Using r2SCAN in VASP 6.6.1, we search for the pressure at which the minimum direct gap of GaInO3 (C2/m) comes to 2.397 eV, allowing a deviation of 0.020 eV. The setting must come from the list 0, 4, 8 and 16 GPa, as these are the only values at which a run is possible.

A first calculation at 4 GPa returns 2.279 eV.

This value is too low, and one run does not tell us which way to go, so we add a second run at 8 GPa. It gives 2.388 eV. The value falls within the tolerance, which concludes the search.